Calculations with RPBE+D4 in the unnamed plane-wave code are used to find out at which strain along [0001] under uniaxial stress the volume per atom of Mg2ZnO3 (P-3m1) equals 9.594 Å³, within 0.010 Å³. Only the following settings are available for runs: -3.6, -2.4, -1.2 and 0 %.

Starting at 0 %, we find 9.624 Å³. Our current result is too high. We know that stretching a crystal usually gives it more volume, and this tells us to move to −1.2 %. There the value is 9.555 Å³. The available settings −1.2 % and 0 % are neighbours, and the target of 9.594 Å³ lies between their results, yet neither result is within the tolerance. The closest of the two is 0 %, with 9.624 Å³. A straight line between the two results reaches the target at about −0.5 %.